We want to find which of 12 films with (100) faces has an ionisation energy of 5.50 eV, within 0.07 eV. We calculate the ionisation energy for one candidate at a time with HSE06 in the unnamed plane-wave code. Earlier calculations give the band gap of each candidate, as listed below.

| candidate | crystal structure | film | band gap (eV) |
|---|---|---|---|
| ZnP2(100) | Pna2_1 | 18.4 Å | 2.141 |
| Pb3O4(100) | Pbam | 17.0 Å | 2.208 |
| Mg2InCuS4(100) | I-42m | 5.6 Å | 2.098 |
| TaZn2N3(100) | Cmc2_1 | 9.7 Å | 3.482 |
| ScZrTaO6(100) | P4_2nm | 9.6 Å | 5.215 |
| BaAgSeF(100) | P4/nmm | 6.5 Å | 1.809 |
| SrS3(100) | Aea2 | 13.5 Å | 2.194 |
| Mg2CdSeS2(100) | Cmc2_1 | 6.2 Å | 3.658 |
| AlCu2BS4(100) | I-4 | 10.1 Å | 1.770 |
| Mg2AlAgS4(100) | I-42m | 8.5 Å | 2.476 |
| Pb7Se2S5(100) | C2/m | 8.2 Å | 1.718 |
| In2CuAgTe2Se2(100) | C2 | 12.2 Å | 1.328 |

For films with (100) faces, earlier results link a larger band gap to a higher ionisation energy in most cases, and this guides the choice. We start with BaAgSeF(100), whose ionisation energy comes out at 4.01 eV. The value falls short of the target. We therefore try TaZn2N3(100), which has a larger band gap of 3.482 eV, and obtain 6.23 eV. We fit a straight line to the last two results and obtain a band gap of about 2.932 eV for the target. The closest remaining candidate, Mg2AlAgS4(100) with 2.476 eV, gives 6.91 eV. Against the rule of thumb, Mg2AlAgS4(100) takes us further from the target. The band gap alone does not decide the outcome, and we go on. With the result above the target, we turn to a smaller band gap. The candidate Mg2InCuS4(100) has a band gap of 2.098 eV and gives 5.54 eV. The result falls within the tolerance, so this is the crystal the search is after.